I look for a density of states near the Fermi level of 1.366 states/eV per atom, within 0.040 states/eV per atom, among 13 crystals of two elements. The calculations are done with PW91 in GPAW, one crystal at a time. These values rest on structures that had already been relaxed, using LDA rather than the present method.

The following table gives the mean atomic mass of the candidates, which is known beforehand.

| candidate | structure | mean atomic mass (u) |
|---|---|---|
| MgB2 | P6/mmm | 15 |
| Fe4As | Pm-3m | 60 |
| FeCo | CsCl type | 57 |
| SeS | P4/mmm | 56 |
| NiPd | R-3m | 83 |
| Fe4P | Pm-3m | 51 |
| FePd | CsCl type | 81 |
| FeNi | CsCl type | 57 |
| NiPt | R-3m | 127 |
| MnSi | P2_13 | 42 |
| Al5Tl2 | C2/m | 78 |
| Fe4C | Pm-3m | 47 |
| FePt | CsCl type | 125 |

Earlier results for crystals of two elements show that those with a higher mean atomic mass mostly have a higher density of states near the Fermi level. I use this to guide my choice.

For SeS, the first candidate, I find 0.480 states/eV per atom. The result is too low. The next candidate should have a higher mean atomic mass, so I take NiPt, with 127 u, and obtain 1.381 states/eV per atom. This is close enough to the target of 1.366 states/eV per atom, so I stop here with this crystal after two runs.